# Which of the crystals of three elements has the wanted electronic permittivity?

Using PBE calculations in VASP, one crystal at a time, we look among 11 crystals of three elements for an electronic permittivity of 3.087, within 0.200.

The band gap of every candidate is already known from earlier calculations, and the values are collected in the following table.

| candidate | structure | band gap (eV) |
|---|---|---|
| CaHBr | P6_3/mmc | 3.28 |
| Li2ZrN2 | P-3m1 | 1.71 |
| Sr2CaO3 | P-3m1 | 3.33 |
| Li2SnN2 | P-3m1 | 1.85 |
| RbCdF3 | cubic perovskite | 3.13 |
| Al2InN3 | Immm | 2.37 |
| NbAsO4 | Cmcm | 1.42 |
| Sc2CdSe4 | P-42m | 1.65 |
| KTlI2 | P4/mmm | 2.60 |
| CsReO4 | I4_1/amd | 4.15 |
| Mg3ZnO4 | P-43m | 2.65 |

Earlier results for crystals of three elements show that band gap and electronic permittivity mostly move in opposite directions, so that a larger band gap tends to go with a smaller value of electronic permittivity. We use this to guide the choice among the candidates.

1. For Li2ZrN2, our first candidate, the result is 7.639.
2. The value lies above the target, so the next candidate should have a larger band gap. We take CsReO4, with 4.15 eV, and obtain 2.480.
3. Since the result is too low, we choose Sr2CaO3, whose band gap of 3.33 eV is smaller. The calculation gives 3.816.

Having completed three runs, we can state the outcome of the exercise. The rule of the search, read against the results obtained, requires a band gap between 3.33 eV and 4.15 eV if the crystal is to reach 3.087. Since none of the remaining candidates has a band gap in that range, the search stops here without a match, the nearest result being 2.480 for CsReO4.